Question: which of 13 films that contain magnesium has an ionisation energy of 6.565 eV, within 0.100 eV? We calculate the ionisation energy one candidate at a time, using SCAN in VASP 6.6.1. All calculations start from structures relaxed with PBE. For each candidate, the band gap is known from earlier calculations. The table lists these values.

```
candidate	crystal structure	film	band gap (eV)
Mg2SeS(11-20)	P3m1	10.3 Å	3.51
Mg2ZnO3(001)	Immm	18.1 Å	1.92
CaMgH4(100)	P2_1/m	11.5 Å	3.05
Mg2Si(110)	–	11 Å, Mg at the surface	0.52
MgO(001)	rock salt	17.0 Å	4.22
Mg4TeSe3(11-20)	R3m	8.7 Å	2.84
MgZnSeS(11-20)	P3m1	6.1 Å	3.13
Mg3Bi2(11-20)	P-3m1	4.7 Å	1.06
MgGeP2(110)	I-42d	6.2 Å	0.76
MgAlGaO4(11-20)	R3m	6.3 Å	2.95
MgC2(001)	I4/mmm	14.1 Å	2.61
Mg2PBr(11-20)	R3m	12.7 Å	1.36
MgAl2N2(11-20)	R-3m	9.1 Å	0.99
```

The choice is guided by earlier results for films that contain magnesium. They show that a larger band gap mostly comes with a higher ionisation energy.

The first candidate is Mg2Si(110). Its ionisation energy comes out as 4.092 eV.

The value falls short. Mg2SeS(11-20) has a larger band gap, namely 3.51 eV. We calculate it and get 6.536 eV.

This crystal meets the target of 6.565 eV within the tolerance. We stop here, after two runs.